Using PET-MAD-S 1.6 as run in UPET, calculations are performed for GeC (R-3m) at several values of the strain along [1-100] under uniaxial stress until its isotopically pure lattice thermal conductivity at 300 K lies within 2.0 W/(m K) of 150.3 W/(m K). It should be kept in mind that the runs are restricted to the settings 0, +1, +2 and +3 %.

The first calculation, at +3 %, gives 144.3 W/(m K).
With the first run at an extreme setting and its value too low, all remaining choices lay on one side. Of these, +2 % was taken next. Its result was 155.1 W/(m K).
The search ends without a setting that meets the target of 150.3 W/(m K). It lies between the results of +2 % and +3 %, two neighbouring settings, and neither is close enough. The nearer one is +2 %, which gives 155.1 W/(m K). Joining the two results by a straight line, one would expect to reach the target at about +2.4 %.